# Adjustment of biaxial strain in the (001) plane to reach a target in-plane stress in Ga3InAs4 (P-43m)

Calculations with PET-OMAD-S+D3(BJ) in UPET are used to find the biaxial strain in the (001) plane at which the in-plane stress of Ga3InAs4 (P-43m) comes to 1.11 GPa, to within 0.20 GPa. Calculations are available only at -2.4, -1.2, +1.2 and +2.4 %.

At +2.4 %, the starting point, the calculation gives 1.98 GPa. More stretching needs more tensile stress, as is known. As the value so far is too high, the search continues with −1.2 %, which produces −1.10 GPa. A linear estimate from the last two runs places the target at about +1.4 %. The run is made at +1.2 %, the nearest available setting, and gives 1.02 GPa. This is within the tolerance of the target, and the search ends here.